# Dependence of the lattice parameter a of ZnTe (zinc blende) on the share of Zn replaced by Be

The aim is to find the share of Zn replaced by Be at which the lattice parameter a of ZnTe (zinc blende) reaches 5.8464 Å, within 0.0200 Å. Calculations with PET-OMAD-S in UPET are used to answer this. Calculations are available only at the settings 0, 25, 50, 75 and 100 %.

The first run, at 0 %, gives 6.0740 Å. First run: extreme setting, value too high. Only the settings on one side remain, so 50 % comes next. Result: 5.8453 Å. The result falls within the tolerance, which ends the search after two runs.